Which of 14 crystals that contain sulfur reaches a bulk modulus of 76.8 GPa, within 1.0 GPa? To answer this, I computed the bulk modulus of one candidate at a time with rev-vdW-DF2 in VASP.

Earlier calculations provide the volume per atom for each of the candidates. These values are collected in the table below.

| candidate | structure | volume per atom (Å³) |
|---|---|---|
| GeSnTeS | R3m | 26.3 |
| MgS | rock salt | 17.6 |
| W3Se5S | Cm | 20.2 |
| GaIn3S4 | Cm | 25.4 |
| MoTeS | P6_3mc | 21.1 |
| TiTaS4 | P-3m1 | 18.9 |
| Sr2MgS3 | P-3m1 | 23.7 |
| W3SeS5 | Cm | 18.4 |
| Ga3InS4 | Cm | 22.8 |
| WS2 | P6_3/mmc | 18.0 |
| Zr2SeS3 | P-3m1 | 23.2 |
| HfSeS | P-3m1 | 23.4 |
| WS2 | R3m | 17.9 |
| HfSeS | P3m1 | 23.4 |

The choice of candidates was guided by earlier results for crystals that contain sulfur, in which a larger volume per atom was mostly accompanied by a lower bulk modulus.

My first calculation was for WS2 (R3m), giving 59.1 GPa. This is too low, so I turned to a crystal with a smaller volume per atom: MgS, whose volume per atom is 17.6 Å³. It gave 77.4 GPa. This crystal is therefore the one I was looking for.